Search over pressure for MgZnGeSnO6 (R3). Target density: 6.00 g/cm³ within 0.01 g/cm³. Each run is a MACE-MPA-0+D3(BJ) calculation in MACE. The choice is limited to 0, 2, 4 and 6 GPa. Runs at other settings are not possible.

At 0 GPa, the first calculation gives 5.79 g/cm³.

The result is too low. From physics, pressure raises the density. That points to 2 GPa as the next setting. 2 GPa gives 5.86 g/cm³.

By a straight line through the last two results, the target lies near 6.0 GPa. 6 GPa is the closest setting available. It yields 6.00 g/cm³.

This lies within the tolerance. The search ends.